Screening single layers that contain selenium for a target electron affinity

Calculations with VASP 6.6.1 at the r2SCAN+rVV10 level were carried out candidate by candidate to find which of 10 single layers that contain selenium has an electron affinity of 4.5 eV within 0.1 eV. Prior to these calculations, all structures were relaxed with PBEsol. For each candidate, the table below gives the band gap obtained in earlier calculations.

<table>
<tr><th>candidate</th><th>band gap (eV)</th></tr>
<tr><td>GeSeS</td><td>0.2</td></tr>
<tr><td>PbSe</td><td>1.6</td></tr>
<tr><td>Bi2Sb4Se9</td><td>0.8</td></tr>
<tr><td>BiSbSe3</td><td>0.9</td></tr>
<tr><td>InSe</td><td>2.1</td></tr>
<tr><td>CdSe</td><td>0.7</td></tr>
<tr><td>Bi2Se3</td><td>1.2</td></tr>
<tr><td>BiSb3Se6</td><td>0.8</td></tr>
<tr><td>In2Se3</td><td>0.7</td></tr>
<tr><td>Sb2Se3</td><td>0.8</td></tr>
</table>

In earlier results for single layers that contain selenium, crystals with a larger band gap mostly had a smaller electron affinity, which guides the selection here.

The search starts with PbSe, which yields an electron affinity of 3.0 eV. Since the result falls short of the target, we moved to a smaller band gap and calculated CdSe (0.7 eV), obtaining 4.5 eV. As this value agrees with 4.5 eV within the tolerance, this is the crystal sought, and the search ends here.